Calculations with UPET, using PET-OMAD-S, are employed to determine the strain along [001] under uniaxial stress at which the volume per atom of KNbS3 (Amm2) equals 22.65 Å³ to within 0.02 Å³. Calculations are, however, available only at -3.6, -2.4, -1.2 and 0 %, so the answer must be drawn from these settings alone.

We begin at 0 %, which gives 23.02 Å³. It is known that stretching a crystal usually gives it more volume. As the result obtained so far is too high, the search moves accordingly to -1.2 %, where the value is 22.88 Å³.

Drawing a straight line through the two most recent results, one expects the target at roughly -3.2 %. At -3.6 %, the nearest available setting, the value is 22.66 Å³. This agrees with the target of 22.65 Å³ to within the tolerance, and the search ends after three runs.